For LaAl2Ni (Cmmm), we are looking for the biaxial strain in the (001) plane that gives a mean nearest-neighbour distance of 2.6132 Å within 0.0020 Å. Each run is a PBEsol calculation in SIESTA 5.4.2. We can carry out the calculations at -0.75, 0, +0.75 and +1.5 %, and at no other settings.

At +0.75 %, the starting point, the result is 2.6407 Å.

So far the result is too high. Since stretching a crystal usually moves its atoms apart, we moved to −0.75 % next, and that gave 2.6146 Å.

We are now within the tolerance of the target, so no further runs are needed. In total the search took two runs.